**Screening of crystals of four elements for a target formation energy**

The question addressed is which of 11 crystals of four elements has a formation energy of -0.573 eV/atom, within 0.100 eV/atom. The formation energy is calculated one candidate at a time with vdW-DF-C09 in SIESTA.

Below, the candidates are listed together with their volume per atom, known from earlier calculations.

```
candidate   structure  volume per atom (Å³)
GaSbTe2Se         R3m                 27.55
Ca2TaBiO6      P2_1/c                 13.86
InSbTe2Se         R3m                 29.79
GaIn3As2P2        R3m                 26.14
NbInP2I2         P2/m                 26.34
Ca2NbPbO6      P4/mmm                 14.40
CdGe2SnO7          C2                 13.09
InBSbP            R3m                 22.12
BaNb2SnO6      P4/mmm                 13.41
WMoTeS3        P2_1/m                 19.48
GaIn7GeSe7       P3m1                 27.99
```

Earlier results for crystals of four elements show that those with a larger volume per atom mostly have a higher formation energy. This trend is used to guide the choice of candidates. A first calculation was made for CdGe2SnO7, giving -1.609 eV/atom. Since the result was too low, WMoTeS3 was chosen next for its larger volume per atom of 19.48 Å³. A value of -0.923 eV/atom was obtained. From a straight line through the last two points, the target is expected at a volume per atom of about 22.74 Å³. The run was made for InBSbP, whose volume per atom of 22.12 Å³ is closest, giving 0.128 eV/atom. The search has been concluded without a match. On the basis of the results obtained so far and the rule used to guide the search, the wanted crystal is expected to have a volume per atom between 19.48 Å³ and 22.12 Å³, but none of the untried candidates falls in that range. The closest result, -0.923 eV/atom, was obtained for WMoTeS3.